## Finding the share of Se replaced by Te that gives PbSe (rock salt) a chosen longitudinal speed of sound

I want to find the share of Se replaced by Te at which PbSe (rock salt) has a longitudinal speed of sound of 3.05 km/s, within 0.01 km/s. For this I use PBE in Quantum ESPRESSO 7.5. Keep in mind that the only settings I am able to compute are 0, 25, 50, 75 and 100 %.

The first run, at 50 %, gives 3.10 km/s. So far the result is too high, but one point alone does not show the direction. At 100 % I obtain 3.00 km/s. From a straight line through the two latest points I estimate about 75 %. So I run at 75 %, the nearest setting available, and find 3.05 km/s. That is within the tolerance, so I stop here.